# Picking a crystal by its transverse speed of sound from crystals of space group Imm2 that contain antimony

Among 10 crystals of space group Imm2 that contain antimony, which reaches a transverse speed of sound of 2.148 km/s to within 0.040 km/s? UPET calculations with PET-OMAD-S, one candidate at a time, will tell. For all candidates, the mean atomic mass is known in advance:

| candidate | mean atomic mass (u) |
|---|---|
| GaIn2Sb3 | 110.77 |
| AlGaInSb3 | 96.13 |
| Al3Sb2P | 59.24 |
| Ga3SbAsP | 72.80 |
| AlInBSb3 | 86.32 |
| Al2GaSb2N | 63.54 |
| Al3SbAsP | 51.43 |
| AlIn2Sb3 | 103.65 |
| GaIn4Sb5 | 113.78 |
| AlIn4Sb5 | 109.51 |

Earlier results for crystals of space group Imm2 that contain antimony show that those with a higher mean atomic mass mostly have a lower transverse speed of sound. This guides the choice of candidates. First run: AlIn2Sb3, giving 2.068 km/s. Since that is too low, AlGaInSb3, with a lower mean atomic mass of 96.13 u, is next. Result: 2.134 km/s. It meets the target 2.148 km/s, and the search ends with this crystal.